Using GPAW 26.7.0 with PBEsol, we search for the strain along [1-100] under uniaxial stress at which the mean nearest-neighbour distance of Si4Ge3Sn5 (P3m1) equals 2.5057 Å within 0.0009 Å. The set of available settings is limited to -4.5, -3, -1.5 and 0 %.

The first calculation is made at −4.5 % and gives 2.4982 Å. Our value is too low. It is known that stretching a crystal usually moves its atoms apart, so the search continues with −1.5 %. This gives 2.5085 Å. From a straight line through the two most recent points, the target lies near −2.3 %. At −3 %, the nearest available setting, the result is 2.5042 Å. The search ends without a match. Settings −3 % and −1.5 % are neighbours and their results lie on either side of 2.5057 Å, but both miss the tolerance. Of the two, −3 % comes closest with 2.5042 Å. Joining the two results with a straight line gives an estimate of about −2.5 % for the target.

Below is a summary of all the runs, kept in the order in which they were made.

\begin{tabular}{lr}
\hline
strain (\%) & mean nearest-neighbour distance (Å) \\
\hline
-4.5 & 2.4982 \\
-1.5 & 2.5085 \\
-3 & 2.5042 \\
\hline
\end{tabular}